Search over thickness of a film with (111) faces for a chosen density of states near the Fermi level of Ni (fcc)

LDA calculations in VASP 6.6.1 are used to find the thickness of a film with (111) faces at which Ni (fcc) has a density of states near the Fermi level of 1.733 states/eV per atom, to within 0.004 states/eV per atom. The available settings are 5.9, 9.9, 13.8 and 17.8 Å, and no runs can be made at other values.

The first run, at 13.8 Å, gives 1.742 states/eV per atom.

Too high. One run does not show which way to go, so a second run is made at 5.9 Å: 1.908 states/eV per atom.

The step went the wrong way, so the next run is at 17.8 Å. Result: 1.731 states/eV per atom.

This meets the target within the tolerance, and no further runs are needed.